Using PBEsol in GPAW 26.7.0, we searched among 10 crystals of space group P-6m2 for one whose density is 15.36 g/cm³, allowing a deviation of 0.40 g/cm³, and calculated the candidates one by one.

For each candidate we already had the mean atomic mass, as shown in the following table.

```
candidate   mean atomic mass (u)
HfTi3AlN3                   48.9
Mg3Te2Se                    67.8
TaW2CN2                     98.1
Co3NiCu3Ag                  66.8
HfTaNi6                     88.9
NiMo5                       89.7
ZrHfWC                     116.4
HfTa5N6                     97.3
Li6SeC                      16.6
CoRu2Mo                     89.3
```

The selection was guided by the trend seen earlier for crystals of space group P-6m2, in which a higher mean atomic mass mostly comes with a higher density. For CoRu2Mo, the first candidate, the density turned out to be 11.24 g/cm³. As that fell short of the target, TaW2CN2 followed, a crystal with a higher mean atomic mass (98.1 u), and it gave 15.80 g/cm³. A linear estimate from the latest two points places the target at a mean atomic mass of about 97.3 u, and HfTa5N6, whose mean atomic mass of 97.3 u is closest among those left, gave 15.24 g/cm³. The search therefore stopped with this crystal as the one being looked for.